# The ionisation energy of films that contain selenium and the search for a target value

The task here is to find, among 11 films that contain selenium, a crystal whose ionisation energy is 6.62 eV within 0.07 eV. Each candidate is calculated in turn with HSE06 in the unnamed plane-wave code.

For each candidate, the band gap is already known from earlier calculations, and we list it below.

| candidate | crystal structure | film | band gap (eV) |
|---|---|---|---|
| Ag2SeO4(001) | Fddd | 9.4 Å | 2.66 |
| Mg2CdSeS2(100) | Cmc2_1 | 18.5 Å | 3.50 |
| Zn2Cd2SeS3(11-20) | R3m | 6.0 Å | 2.85 |
| CuBSe2(110) | I-42d | 3.7 Å | 2.94 |
| La2SeNF(110) | C2/m | 11.4 Å | 2.96 |
| MgSn2Pb2Se5(100) | Imm2 | 8.3 Å | 1.51 |
| SrAlGaSe4(100) | P4/nbm | 11.5 Å | 3.08 |
| HfCu2Se3(110) | C2/m | 7.5 Å | 2.14 |
| Ag2SnSeS2(100) | Cmc2_1 | 18.3 Å | 1.55 |
| Cd2SeS(110) | I-42d | 8.4 Å | 2.41 |
| CdHg2Se2S(100) | Cmc2_1 | 12.8 Å | 1.53 |

The search is guided by a trend seen in earlier results for films that contain selenium, namely that those with a larger band gap mostly also have a higher ionisation energy.

We begin with La2SeNF(110), whose ionisation energy comes out at 5.09 eV.

Since the value is too low, we choose Mg2CdSeS2(100), which has a larger band gap of 3.50 eV. The calculation yields 6.78 eV.

To bring the value down, the next candidate is SrAlGaSe4(100), with a smaller band gap, namely 3.08 eV. Its result is 6.65 eV.

This value lies within the tolerance of the target, so this crystal is the one we were looking for.